Crystals that contain calcium: a search on effective electron mass

This page tracks a search among 12 crystals that contain calcium. The goal is an effective electron mass of 0.40 mₑ, give or take 0.02 mₑ. Candidates are calculated one by one with PBE+D3(BJ) in VASP 6.6.1. Earlier calculations cover the band gap of each candidate. The values are collected in this table.

| candidate | structure | band gap (eV) |
|---|---|---|
| CaF2 | fluorite | 7.232 |
| Ca2H2BrCl | P4mm | 3.985 |
| Ca4SbI5 | I4/mmm | 1.739 |
| Ca2BrCl3 | P3m1 | 4.945 |
| Ca4PI5 | I4/mmm | 1.984 |
| CaMgCl4 | P2/m | 4.965 |
| CaMgCd2Cl8 | P2_1/m | 3.807 |
| Ca4BiI5 | I4/mmm | 1.669 |
| CaInH2N | P-6m2 | 0.546 |
| Rb2CaH2Cl2 | P4/mmm | 3.671 |
| CaMgPI | R3m | 1.826 |
| Ca4AsI5 | I4/mmm | 1.914 |

We pick candidates using earlier results for crystals that contain calcium. In that group, band gaps and effective electron masses mostly rise together. Candidate 1 is CaInH2N. It gives 0.11 mₑ. Below target. The next choice is Rb2CaH2Cl2, with a larger band gap of 3.671 eV. Its result is 0.88 mₑ. A linear estimate from the last two points suggests a band gap near 1.723 eV. The closest remaining crystal is Ca4SbI5, at 1.739 eV. The result is 0.40 mₑ. This is the crystal the search was after. It took three runs to find it.